# Looking among point defects in crystals that contain sulfur for a set change in volume per atom

One at a time, 11 point defects in crystals that contain sulfur are calculated with rev-vdW-DF2 in VASP until one has a change in volume per atom of -6.4 %, within 0.1 %.

The distance to the site's neighbours of every candidate is already known from earlier calculations. The values are these.

```
candidate  crystal structure                      defect  mean distance to neighbours (Å)
GaS                     R-3m                       25% C                            2.207
ZrSnSe2S2               P3m1  As-doped, cell of 24 atoms                            2.693
Pt2Se3S                   Pm                      25% Sb                            2.704
TaWS4                  P-6m2                    6.25% Sb                            2.798
W3MoS8                  Pmm2                     6.25% P                            2.424
HgS                   P3_221   P-doped, cell of 24 atoms                            2.441
ZrWSeS3                 P3m1  Re-doped, cell of 24 atoms                            2.445
W4Te5S3                   Pm                      25% Ta                            2.760
ZrSnS4                  P2/m  Se-doped, cell of 24 atoms                            2.732
W2SeS3                  P3m1                    12.5% Ta                            2.500
TiSn2S6                P-3m1  Sb-doped, cell of 36 atoms                            2.614
```

Earlier results suggest a rule for point defects in crystals that contain sulfur. Those with a larger distance to the site's neighbours mostly show a larger change in volume per atom, and the next candidate is picked accordingly.

Starting with TaWS4 with 6.25% Sb, the result is 1.9 %. That is too high, so next comes a crystal with a smaller distance to the site's neighbours: GaS with 25% C, at 2.207 Å. It gives -6.4 %. The crystal matches the target of -6.4 %, so no further crystals need checking.